The task: find the biaxial strain in the (001) plane at which Zr2FeBiTe2 (P-4m2) has a volume per atom of 23.32 Å³, give or take 0.06 Å³. Calculations with MACE-MPA-0, run in MACE 0.3.16, will answer it. For this question, the allowed settings are -3, -1.5, 0, +1.5 and +3 %. A run at any other setting is not possible.

At 0 %, the first run comes out at 22.98 Å³. So far the value is too low. Since stretching a crystal usually gives it more volume, the next setting should lie on the side this points to, so we try +1.5 %. It gives 23.34 Å³. This result is close enough to the target of 23.32 Å³, and the search stops here after two runs.